The aim was to find the biaxial strain in the (001) plane at which Na5LiS6 (Amm2) attained a band gap of 0.645 eV within 0.005 eV. Calculations were performed with PBE in the unnamed code. Only the settings -2.25, -1.5, -0.75 and 0 % were available for the calculations.

A first calculation was performed at 0 % and yielded 0.708 eV. With the first result too high at an end of the available range, all remaining candidates lay on a single side. −1.5 % was tried next and gave 0.642 eV. This value fell within the tolerance, so the search was concluded after two runs.